**Searching crystals that contain sodium for a target maximum zone-centre phonon frequency without LO shift**

Target: a maximum zone-centre phonon frequency without LO shift of 655.43 cm⁻¹, within 30.00 cm⁻¹. The candidates are 13 crystals that contain sodium. Their maximum zone-centre phonon frequency without LO shift is calculated one by one with SevenNet-0 in SevenNet. Each candidate already has a calculated volume per atom. The values are as follows.

| candidate | structure | volume per atom (Å³) |
|---|---|---|
| Na2YSe2F | Cmmm | 24.3 |
| Na2Hf3Cl8 | R-3m | 23.2 |
| RbNaMgF4 | P4/mmm | 17.6 |
| NaCoO2 | R-3m | 9.6 |
| Na2V3Cl8 | R-3m | 24.1 |
| Na2PBrO8 | P3 | 26.4 |
| NaAgS | Pnma | 23.8 |
| Na6IBrO2 | P4/mmm | 20.3 |
| NaLiTa2O6 | P4/mmm | 12.5 |
| NaLiTa2O6 | Amm2 | 12.6 |
| Na2Zn | I4/mcm | 26.9 |
| Na2TaNbO6 | R-3 | 12.3 |
| Ba2Na4SrCaBi4 | C2/m | 34.3 |

Earlier results cover crystals that contain sodium. In them, a lower maximum zone-centre phonon frequency without LO shift usually accompanies a larger volume per atom. That trend guides which candidate comes next.

Na2YSe2F is calculated first. Its maximum zone-centre phonon frequency without LO shift is 290.20 cm⁻¹.

The result is below the target. So a crystal with a smaller volume per atom comes next: RbNaMgF4, at 17.6 Å³. It yields 486.20 cm⁻¹.

The last two results define a straight line. It reaches the target at a volume per atom of roughly 11.8 Å³. Na2TaNbO6, at 12.3 Å³, is the nearest remaining crystal. It yields 898.81 cm⁻¹.

The last two results suggest, on a straight line, a volume per atom of about 15.4 Å³. The nearest candidate still open is NaLiTa2O6 (Amm2) (12.6 Å³). Its result is 869.02 cm⁻¹.

After four runs, the search stops. The wanted crystal should have a volume per atom from 12.6 Å³ to 17.6 Å³. That follows from the results and the rule used so far. No candidate left to try lies in this interval. The closest result is that of RbNaMgF4, with 486.20 cm⁻¹.